**Search among crystals of space group I4/m for a target lattice parameter c**

Search over 14 crystals of space group I4/m for a lattice parameter c of 7.1483 Å, to within 0.0600 Å. Calculations: LDA in the unnamed code, one crystal at a time.

Candidates with their known mean atomic mass:

```
candidate,mean atomic mass (u)
TiMoPb2O6,65.42
MgIn2SiO6,37.80
ZnIn2SiO6,41.91
Sc2ZnSiO6,27.94
TaPb2BiO6,90.03
Sr2TiMoO6,41.51
In2CdSiO6,46.61
Ca2TaBiO6,56.61
Ca2ZrTiO6,31.52
Sr2HfTiO6,49.76
Sr2ZrTiO6,41.03
Sr2CaRuO6,41.24
Sr2TaBiO6,66.12
Ba2TaBiO6,76.06
```

Within crystals of space group I4/m, earlier results suggest that a higher mean atomic mass mostly means a larger lattice parameter c. Candidates picked with that in mind.

For Ca2ZrTiO6, taken first, the calculated lattice parameter c is 7.9210 Å.

Too high, so next a crystal with a lower mean atomic mass: Sc2ZnSiO6 (mean atomic mass 27.94 u), which gives 7.1348 Å.

This crystal meets the target of 7.1483 Å. Search ended after two runs.